Suppose we need the effective hole mass of SiO2 (P6_322) to be 2.54 mₑ, to within 0.03 mₑ. At which share of Si replaced by Ge does that happen? Calculations with PBE in VASP 6.6.1 can tell us. For this question, the allowed settings are 25, 50, 75 and 100 %. A run at any other setting is not possible.

As a first run, we take 75 %. This gives 2.35 mₑ. The value is too low. To learn which way to move, we need a second point, so we run at 50 % and get 2.20 mₑ.

That moved away from the target. We therefore switch to the other side and try 100 %, which gives 2.53 mₑ. Since this lies within the tolerance, no further runs are needed.